To find which of 8 crystals that contain selenium reaches a band gap of 3.129 eV within 0.080 eV, the band gap is calculated for one candidate after another with RPBE in VASP. Structure relaxation was done separately, with LDA, before these calculations.

The following table gives the known mean atomic mass of every candidate.

| candidate | mean atomic mass (u) |
|---|---|
| PdSe2 (Pa-3) | 88.1 |
| Y2CdSe4 (spinel) | 86.6 |
| Cd8SeS7 (P3m1) | 75.2 |
| Mg8SeS7 (P3m1) | 31.1 |
| Zn8SeS7 (P3m1) | 51.7 |
| Hg8SeS7 (P3m1) | 119.3 |
| Cu8SeS7 (P3m1) | 50.7 |
| Pb5SeS4 (I4/mmm) | 124.3 |

For crystals that contain selenium, previous results link a higher mean atomic mass to a smaller band gap in most cases, which informs the next choice.

For PdSe2, the first candidate, the band gap comes out as 0.000 eV. The value is below the target, so Mg8SeS7 comes next. Its mean atomic mass, 31.1 u, is lower, and its result is 3.158 eV. This is the crystal sought, and the search ends.